This search looks among 13 films with (100) faces for an ionisation energy of 6.11 eV within 0.09 eV. Each candidate is calculated in turn with PBE in VASP 6.6.1.

Listed here is band gap for the candidates, as found in earlier calculations.

| candidate | crystal structure | film | band gap (eV) |
|---|---|---|---|
| CdHg4Te5(100) | I-4m2 | 9.4 Å | 0.67 |
| Si2Ge3Sn(100) | Pmn2_1 | 4.1 Å, H-capped | 1.90 |
| Si3GeC2(100) | C2 | 10.2 Å | 0.21 |
| CdHg4S5(100) | I-4m2 | 4.2 Å | 1.32 |
| Al3Ga2As3P2(100) | Imm2 | 8.0 Å | 1.23 |
| SiGe(100) | Pnma | 19.6 Å, H-capped | 0.39 |
| In5As2P3(100) | I-4m2 | 4.3 Å | 1.56 |
| TaSi2BiO8(100) | I-4m2 | 10.3 Å | 2.36 |
| YScO3(100) | Pnma | 11.5 Å | 3.41 |
| Ga2In3As4P(100) | Imm2 | 4.2 Å | 1.19 |
| MgPbO2(100) | P4/nmm | 8.0 Å | 0.42 |
| Sc2GeTe3Se(100) | Imm2 | 14.5 Å | 0.51 |
| ZrHfTi2O8(100) | I-4m2 | 3.4 Å | 3.26 |

Earlier results for films with (100) faces show that those with a larger band gap mostly have a higher ionisation energy. This guides the choice among the candidates.

A first calculation on Sc2GeTe3Se(100) yields 4.75 eV. Since the result is too low, TaSi2BiO8(100) is chosen next for its larger band gap of 2.36 eV, and it gives 6.60 eV. From the last two results, a straight line points to a band gap of about 1.87 eV. Closest to that is Si2Ge3Sn(100), with 1.90 eV, which gives 5.00 eV. With three runs completed, the search comes to an end without finding the wanted crystal. Both the results and the rule behind the search point to a band gap between 1.90 eV and 2.36 eV. Among the candidates not yet computed, none has a value in that interval. The best result remains TaSi2BiO8(100)'s, with 6.60 eV.